We want to know at what shear strain between [100] and [001] the band gap of Li2CdSiTe4 (I-4) comes to 1.543 eV, give or take 0.010 eV. To find out, we run PBE in GPAW 26.7.0. You can pick from 0, +2.25, +4.5 and +6.75 %, and no other settings are possible for the runs.

The first run, at 0 %, gives 1.663 eV.

The first run used the setting at one end of the range, and its result was already too high. That leaves only the settings on one side, so the next run uses +4.5 %, which gives 1.549 eV. This is within the tolerance of the target, so the search stops here.